## Tuning the band gap of TaInO4 (P2/c) by strain along [100] under uniaxial stress

This section locates, by LAK calculations in VASP 6.6.1, the strain along [100] under uniaxial stress for which the band gap of TaInO4 (P2/c) equals 4.451 eV within 0.004 eV. Calculations are available only at -3, -2, -1 and 0 %.

We begin at 0 %, which gives 4.370 eV.

At the extreme setting the first result was too low, which leaves settings on one side only. The next run, at -1 %, gave 4.409 eV.

From the last two runs, a linear estimate puts the target at about -2.1 %. The closest available setting is -2 %, which gives 4.433 eV.

Drawing a straight line through the last two results gives about -2.7 % for the target. At -3 %, the nearest setting available, the result is 4.450 eV.

The target of 4.451 eV is thus met within the tolerance, and the search stops here.